Among 10 crystals that contain indium, one is to be found whose effective electron mass equals 0.122 mₑ within a tolerance of 0.003 mₑ. The candidates are calculated one after another, with PBE+D3 in GPAW 26.7.0. The geometries were taken from an earlier relaxation carried out with PBE+D3(BJ).

The table below lists the band gap of the candidates, taken from earlier calculations.

```json
[
  {"candidate": "Ga3InSe3S", "structure": "P3m1", "band gap (eV)": 0.69},
  {"candidate": "In2SeS", "structure": "P-1", "band gap (eV)": 0.72},
  {"candidate": "GaInTeSe", "structure": "R3m", "band gap (eV)": 0.37},
  {"candidate": "Ga3InTeSe3", "structure": "P3m1", "band gap (eV)": 0.38},
  {"candidate": "In2SeS", "structure": "R3m", "band gap (eV)": 0.55},
  {"candidate": "In6Se5S", "structure": "Cm", "band gap (eV)": 0.39},
  {"candidate": "GaInS2", "structure": "R3m", "band gap (eV)": 0.94},
  {"candidate": "In4Se3S", "structure": "Cm", "band gap (eV)": 0.43},
  {"candidate": "GaIn2Se3", "structure": "Cm", "band gap (eV)": 0.41},
  {"candidate": "GaIn3Se3S", "structure": "P3m1", "band gap (eV)": 0.39}
]
```

Among crystals that contain indium, a larger band gap has mostly been found to go with a larger effective electron mass. The choice of candidates is guided accordingly.

For GaIn3Se3S, taken first, the effective electron mass comes out as 0.086 mₑ. A value below the target calls for a crystal with a larger band gap. The choice falls on In4Se3S (0.43 eV), which yields 0.087 mₑ. Since the result falls short of the target, the next candidate should have a larger band gap. In2SeS (R3m) is chosen (0.55 eV), and 0.109 mₑ is obtained. The value lies below the target. A candidate with a larger band gap is therefore needed, and Ga3InSe3S, with 0.69 eV, is calculated, giving 0.120 mₑ. This crystal is therefore the one sought, and the search is ended.